In this example we search among 12 crystals that contain cadmium. The goal is a band gap of 3.49 eV, within 0.09 eV. We run HSE06 calculations in VASP 6.6.1, one candidate after another. Keep in mind how the structures were prepared. They were relaxed earlier with PBEsol. We already know the mean atomic mass of each candidate. They are shown in the table below.

\begin{tabular}{lrr}
\hline
candidate & structure & mean atomic mass (u) \\
\hline
In2CdS4 & spinel & 67 \\
Cd3HgTe3S & Cm & 119 \\
Zn2Cd2GeSn3O12 & R3 & 49 \\
Cd2AsCl & P3m1 & 84 \\
ZnCd3Se4 & P3m1 & 90 \\
MgCd2Te3 & P3m1 & 105 \\
Cd3Hg2Te5 & I-4m2 & 138 \\
HgCdSe2 & P-4m2 & 118 \\
Zn2CdBr4F2 & I4/mmm & 67 \\
Zn2Cd2Ge3SnO12 & R3 & 44 \\
Zn2Cd3TeS4 & I-4m2 & 72 \\
ZnCd2HgS4 & Amm2 & 77 \\
\hline
\end{tabular}

The mean atomic mass is a good guide here. For crystals that contain cadmium, earlier results show that a higher mean atomic mass mostly means a smaller band gap. We choose candidates with this in mind. The first candidate is HgCdSe2. Its band gap comes out as 0.68 eV. This falls short of the target. Next we look for a lower mean atomic mass. We take Zn2Cd2Ge3SnO12, whose mean atomic mass is 44 u. It yields 3.45 eV. That is a match. The crystal meets the target of 3.49 eV, and the search ends after two runs.